This search determines the strain along [010] under uniaxial stress that gives TaW12Mo (P-1) a mean nearest-neighbour distance of 2.767 Å within 0.001 Å. Each run is a GFN1-xTB calculation in tblite. Only the following settings can be computed: 0, +1, +2 and +3 %.

The search begins at 0 %, which gives 2.774 Å. The first run used the setting at one end of the range. Its value was too high. Only settings on one side are left, so +2 % is next. It gives 2.767 Å. This meets the target within the tolerance. The search ends after two runs.